Setting the lattice parameter c of LaPd2Ge2 (I4/mmm) by varying the pressure

Calculations with PBE in the unnamed plane-wave code are used to find the pressure at which the lattice parameter c of LaPd2Ge2 (I4/mmm) equals 10.1436 Å within 0.0060 Å. The choice is limited to 0, 2, 4 and 6 GPa, since calculations are possible at these settings and at no others.

The first run, at 0 GPa, gives 10.1910 Å.

It is known that pressure usually shortens the lattice parameters. Because the current value is too high, the next run used 2 GPa and obtained 10.1454 Å. This is within the tolerance. The search is complete after two runs.